# Locating the share of Cd replaced by Bi at which Cd2Sn2Sb3P (C2) reaches a set lattice parameter b

We search for the share of Cd replaced by Bi that brings the lattice parameter b of Cd2Sn2Sb3P (C2) to 6.3876 Å, allowing 0.0090 Å, using LDA in CP2K. Only the settings 0, 8.33, 12.5 and 25 % can be computed, and the search is restricted to them.

The search begins at 25 %, which gives 6.5029 Å. Run one was made at the edge of the available settings. Its value was too high, which leaves settings on one side only. Setting 12.5 % comes next and gives 6.4070 Å. The straight line through the last two results meets the target at roughly 10.0 %. Running at the nearest setting, 8.33 %, gives 6.3833 Å. The result is close enough to 6.3876 Å, and no further runs are needed.